### Finding the strain along [11-20] under uniaxial stress that gives MoS2 (R3m) a target density

We look for the strain along [11-20] under uniaxial stress at which MoS2 (R3m) has a density of 4.990 g/cm³, within 0.004 g/cm³, using PET-OMat-S+D3(BJ) calculations in UPET. Calculations are available only at the following settings: 0, +1.2, +2.4 and +3.6 %.

The first run, at 0 %, gives 5.077 g/cm³. So far the result is too high. It is known that stretching a crystal usually lowers its density. The search therefore continues with +2.4 % and obtains 5.015 g/cm³. From the last two runs, a linear estimate gives about +3.4 %. The closest available setting, +3.6 %, yields 4.988 g/cm³. This lies within the tolerance of the target, so the search ends after three runs.